## Matching a given minimum direct gap among crystals that contain germanium

This section searches 12 crystals that contain germanium for one whose minimum direct gap is 6.86 eV, within 0.20 eV. Each candidate is calculated separately with GLLB-SC in GPAW 26.7.0. Before these calculations, the structures had been relaxed with r2SCAN.

For each candidate, the mean atomic mass is known in advance. The values are:

<table>
<tr><th>candidate</th><th>mean atomic mass (u)</th></tr>
<tr><td>Ge5Te4S (Cm)</td><td>91</td></tr>
<tr><td>ZrHfTiGeO8 (I-4)</td><td>43</td></tr>
<tr><td>Si2GeSnO8 (P3)</td><td>31</td></tr>
<tr><td>ZnGe2SnN4 (Cm)</td><td>48</td></tr>
<tr><td>GeSnO4 (Cmmm)</td><td>43</td></tr>
<tr><td>SiGeO4 (Fmmm)</td><td>27</td></tr>
<tr><td>Si2Ge3Sn (Imm2)</td><td>65</td></tr>
<tr><td>Si11Ge5 (Pm)</td><td>42</td></tr>
<tr><td>Ge4SnTe5 (Cm)</td><td>105</td></tr>
<tr><td>Zr3Ge3N8 (R-3m)</td><td>43</td></tr>
<tr><td>SiGe5N8 (R-3m)</td><td>36</td></tr>
<tr><td>SiGe2Sn (I-42d)</td><td>73</td></tr>
</table>

Among crystals that contain germanium, earlier calculations indicate that those with a higher mean atomic mass generally have a smaller minimum direct gap, and the selection was made on this basis.

The first calculation, for GeSnO4, yields a minimum direct gap of 2.98 eV.

The result lies below the target, so SiGeO4, whose mean atomic mass is lower at 27 u, is calculated next. It yields 7.31 eV.

A linear estimate from the last two results places the target near a mean atomic mass of 29 u. The closest remaining candidate is Si2GeSnO8 (31 u), which gives 6.72 eV.

This crystal is therefore the one sought.